**Finding the biaxial strain in the (0001) plane that gives Co8RhIr (P3m1) a chosen volume per atom**

The question is this. At which biaxial strain in the (0001) plane does the volume per atom of Co8RhIr (P3m1) reach 11.6 Å³, within 0.1 Å³? We answer it with calculations using MACE-MPA-0 in MACE. The choice is restricted. Runs are possible at -1.5, -0.75, 0, +0.75 and +1.5 %, and not at values in between.

A first calculation at 0 % gives 11.9 Å³.

Here the result is too high. Since stretching a crystal usually gives it more volume, we can tell where to look rather than guess. The next run uses -1.5 %, and it yields 11.6 Å³.

The result lies within the tolerance, so no further runs are needed.